To find the pressure that brings the mean nearest-neighbour distance of ZnSn4S5 (I4/mmm) to 2.511 Å (within 0.001 Å), I ran a series of r2SCAN+rVV10 calculations with VASP. For this one, runs can be done at 0, 1.5, 3 and 4.5 GPa and nowhere in between.

The first run, at 0 GPa, gives 2.499 Å. Since the opening run sat at an extreme of the available settings and fell short, there is only one direction left to go. The next choice is therefore 1.5 GPa, which gives 2.505 Å. From the last two results, a straight line hits the target at roughly 3.0 GPa. The nearest setting, 3 GPa, gives 2.509 Å. The direction was right, but the change was too small. Going further, to 4.5 GPa, gives 2.511 Å. This is within tolerance. The answer is 4.5 GPa, giving 2.511 Å, found after four runs.